The search described below seeks the pressure at which HgRuP2 (R3m) has a lattice parameter c of 19.50 Å, within 0.02 Å, with every run done with rev-vdW-DF2 in CP2K 2026.2. Runs are available at 0, 1.5, 3 and 6 GPa and at no other settings, which means the setting in question can only be one of these.

The first run, at 0 GPa, gives 19.61 Å. It is known that pressure usually shortens the lattice parameters. With the current value too high, this pointed the search toward 3 GPa, and the run there gave 19.37 Å. Drawing a straight line through the two most recent points puts the target at roughly 1.4 GPa, and the run at 1.5 GPa, the nearest available setting, yields 19.49 Å. This satisfies the tolerance, and the search is complete.